Selection from crystals of space group Pm-3m by elastic constant C11

The question was which of 9 crystals of space group Pm-3m has an elastic constant C11 of 186.18 GPa, within 10.00 GPa. The elastic constant C11 was calculated with PET-OMAD-S in UPET, for one candidate at a time. From earlier calculations, the following values of mean nearest-neighbour distance are available for the candidates:

| candidate | mean nearest-neighbour distance (Å) |
|---|---|
| InNi3N | 2.0685 |
| Zr4C3N | 2.3186 |
| Na3SI | 2.8474 |
| Ca3BiN | 2.6225 |
| Sc3GaO | 2.3275 |
| Bi | 3.2184 |
| Y3SnC | 2.6160 |
| Ba3PbO | 2.9399 |
| Ti3AlC | 2.2416 |

Among crystals of space group Pm-3m, earlier results indicate that the elastic constant C11 is mostly lower where the mean nearest-neighbour distance is larger. This served as a guide in the search. The search was started with Sc3GaO, which gave 201.78 GPa. Too high a result was obtained, and the next candidate, Y3SnC, was picked for its larger mean nearest-neighbour distance of 2.6160 Å. Its result is 190.01 GPa. The target of 186.18 GPa is met within the tolerance, so this crystal is the one that was sought.